### Finding the strain along [110] under uniaxial stress that gives Al2CoNi2Ge (P4mm) the wanted density

This entry tracks the search for the strain along [110] under uniaxial stress that brings the density of Al2CoNi2Ge (P4mm) to 6.930 g/cm³, within 0.005 g/cm³, using PET-OMat-S calculations in UPET. The available runs cover -2.4, -1.2, 0, +1.2 and +2.4 %, and nothing in between or beyond.

We start at 0 %, which gives 6.903 g/cm³. The value so far is too low. Since stretching a crystal usually lowers its density, the next setting to try is -2.4 %, which gives 6.952 g/cm³. Going by a straight line through the last two runs, the target should be at about -1.3 %. Running at the nearest setting, -1.2 %, gives 6.929 g/cm³. This is close enough to the target of 6.930 g/cm³, and the search ends after three runs.